## Searching films that contain gallium for a given ionisation energy

Among 8 films that contain gallium, we seek an ionisation energy of 4.94 eV, within 0.01 eV. Each trial is one PBE calculation in GPAW 26.7.0.

Start from band gap, known for each candidate from earlier calculations.

| candidate | crystal structure | film | band gap (eV) |
|---|---|---|---|
| Al2GaSb3(11-20) | P3m1 | 4.4 Å | 1.306 |
| AlGaSbAs(11-20) | R3m | 6.3 Å | 0.153 |
| AlGaIn2As4(010) | Cm | 8.4 Å | 1.089 |
| Ga2In3As5(010) | Cm | 4.2 Å | 1.495 |
| AlGa2As3(11-20) | P3m1 | 8.1 Å | 1.121 |
| LiGaS2(110) | I-42d | 4.0 Å | 3.114 |
| Ga2BAs3(11-20) | P3m1 | 7.7 Å | 0.781 |
| GaCuTe2(110) | I-42d | 6.5 Å | 0.519 |

Earlier results for films that contain gallium show band gap and ionisation energy mostly rising together: a larger band gap, a higher ionisation energy. The next candidate is chosen accordingly. Candidate 1 is Ga2In3As5(010), which gives 5.15 eV. Too high, so the next pick has a smaller band gap: AlGa2As3(11-20), 1.121 eV, giving 5.11 eV. Since the value is too high, Ga2BAs3(11-20) follows, its band gap being smaller at 0.781 eV. It yields 4.98 eV. A linear estimate places the target at about 0.676 eV in band gap. Of the remaining crystals, GaCuTe2(110) (0.519 eV) is nearest. Result: 4.93 eV. This crystal meets the tolerance and ends the search.